## Finding the strain along [110] under uniaxial stress that gives SiGeO4 (I4_1md) a chosen transverse strain

For SiGeO4 (I4_1md), we search for the strain along [110] under uniaxial stress that brings the transverse strain to 0.12 %, accepting any result within 0.03 %. All runs use rigid-ion Morse in LAMMPS. Runs are available at -1, -0.5, +0.5 and +1 % and at no other settings.

At +1 %, the starting point, the calculation yields -0.24 %. The value obtained so far is too low. Since a crystal that is stretched in one direction usually shrinks across it, the next run uses +0.5 %, which gives -0.12 %.

Fitting a straight line through the last two runs, we expect the target near -0.50 %. The closest setting available is -0.5 %, and there the result is 0.13 %. With this result inside the tolerance, we stop after three runs.

All runs discussed so far are collected in the following table, in the order they were carried out.

<table>
<tr><th>strain (%)</th><th>transverse strain (%)</th></tr>
<tr><td>1</td><td>-0.24</td></tr>
<tr><td>0.5</td><td>-0.12</td></tr>
<tr><td>-0.5</td><td>0.13</td></tr>
</table>